The task is to find the pressure at which Ba2NbBiO6 (P4/mmm) has a change in volume per atom of -6.57 %. A deviation of 0.20 % is allowed. Each run uses r2SCAN+D3(BJ)-ATM in the unnamed code. Only a fixed set of settings is available. These are 2.5, 5, 7.5 and 10 GPa.

The first setting tried is 5 GPa. It yields -3.51 %. We are above the target. With one run, the trend is unknown. The next run is at 7.5 GPa and gives -5.06 %. Draw a straight line through the last two results. It meets the target near 9.9 GPa. The closest setting we can use is 10 GPa, which gives -6.49 %. The tolerance is met. The search took three runs in total.

The table below lists all runs described above, in the order in which they were made.

| pressure (GPa) | change in volume (%) |
|---|---|
| 5 | -3.51 |
| 7.5 | -5.06 |
| 10 | -6.49 |